**Adjustment of the pressure to reach a chosen mean nearest-neighbour distance for In5AsP4 (I-4)**

This workflow searches for the pressure that brings the mean nearest-neighbour distance of In5AsP4 (I-4) to 2.5624 Å (tolerance 0.0040 Å). Each run is a PBE calculation in VASP 6.6.1. Runs are possible at 0, 2, 4 and 6 GPa and at no other setting.

We start at 0 GPa, which gives 2.5895 Å. At this point the result is too high. It is known that pressure usually brings the atoms closer together, so the search moves to 4 GPa, obtaining 2.5382 Å. A linear estimate from the last two results puts the target at roughly 2.1 GPa, so the next run is at 2 GPa. It gives 2.5619 Å. The result is close enough to 2.5624 Å, and the search stops here after three runs.